The task in this entry is to find, among 10 films with (010) faces, one whose electron affinity is 4.69 eV within 0.03 eV. Each candidate is calculated separately with LDA in VASP 6.6.1. The structures used here had been relaxed beforehand with r2SCAN, not with the method of the calculations themselves.

For each candidate, the table gives its band gap from earlier calculations.

```
candidate       crystal structure    film  band gap (eV)
AlGa2As3(010)                Imm2   6.0 Å           0.25
Ag2S3(010)                   Fdd2  12.3 Å           1.26
HgP4(010)                  P2_1/c  15.6 Å           0.45
Cd2TeSe(010)               Pmn2_1   8.9 Å           1.19
Na5LiC6(010)                 Imm2  18.2 Å           3.18
TlAgTe(010)                  Pnma   9.7 Å           0.88
Ge2Sb2Te5(010)                 Cm  12.0 Å           0.48
Ge2TeSe(010)                   Cm   8.1 Å           0.78
In3AsP2(010)                 Imm2  18.9 Å           0.52
Al4As3P(010)                   Cm   7.9 Å           1.75
```

Among films with (010) faces, a larger band gap has mostly gone with a smaller electron affinity in earlier results. I let this guide which candidate to try. The first candidate is Ge2TeSe(010), and its electron affinity comes out as 4.36 eV. Since the result lies below the target, I choose a candidate with a smaller band gap. It is Ge2Sb2Te5(010) (0.48 eV), and the result is 4.31 eV. Contrary to the rule of thumb, Ge2Sb2Te5(010) lands further from the target. The band gap evidently does not decide everything, and the search goes on. To bring the value up I take AlGa2As3(010), whose band gap of 0.25 eV is smaller. It yields 5.21 eV. On a straight line through the last two results the target lies at a band gap of about 0.38 eV, so I go to HgP4(010), which comes nearest among the rest at 0.45 eV. It yields 4.69 eV. The search is complete after four runs, since this is the crystal sought.